## Dependence of the volume per atom of PtIrGe2 (Pmc2_1) on biaxial strain in the (010) plane

We searched for the biaxial strain in the (010) plane at which the volume per atom of PtIrGe2 (Pmc2_1) equals 16.012 Å³ to within 0.030 Å³. All runs used PBE as implemented in VASP. The accessible settings are restricted to -3.6, -2.4, -1.2 and 0 %.

The starting point was 0 %, which gave 16.373 Å³.

So far the result is too high. It is known that stretching a crystal usually gives it more volume. The search therefore moves to -2.4 %. There the value is 16.013 Å³.

This lies within the tolerance of the target value. No further runs are needed.